For Al2O3 (R-3c), the biaxial strain in the (0001) plane is to be found at which the in-plane stress equals 7.9 GPa within 0.9 GPa. Runs are made with PET-OMat-S in UPET. The available settings are restricted to -1.6, -0.8, +0.8 and +1.6 %.

At -0.8 %, a value of -4.4 GPa is obtained. Because more stretching needs more tensile stress, a value that is too low indicates on which side the search should continue. Accordingly, +0.8 % is tried next, and 4.2 GPa is obtained. A straight line through the last two runs reaches the target at about +1.49 %. The nearest available setting, +1.6 %, gives 8.2 GPa. With this result inside the tolerance, the search is complete after three runs.